At which biaxial strain in the (0001) plane does ScInN2 (R-3m) attain a maximum zone-centre phonon frequency without LO shift of 604 cm⁻¹, to within 2 cm⁻¹? This was determined from PBEsol calculations performed with VASP. Calculations are available only at the following settings: -2, -1, 0, +1 and +2 %.

We began at 0 %, which yields 581 cm⁻¹. The value falls short of the target. To establish the direction of change, a second calculation was performed at -2 %, yielding 605 cm⁻¹. With the target of 604 cm⁻¹ reproduced within the tolerance, the search is complete.